Which strain along [111] under uniaxial stress brings the minimum direct gap of BP (zinc blende) to 4.22 eV, give or take 0.01 eV? The answer comes from HSEsol calculations in VASP. For the crystal structures, a prior relaxation with PBEsol was used. Results are available for -1.5, -1, -0.5 and 0 %, and nowhere in between.

First, at 0 %: 4.34 eV.
Starting from an end of the range produced a value that was too high, so all remaining candidates lie on one side. Next in line is −0.5 %, with a result of 4.28 eV.
The last two runs, joined by a straight line, point to about −1.00 %. The nearest setting available is −1 %, and it gives 4.22 eV.
With the target of 4.22 eV met within the tolerance, the search ends.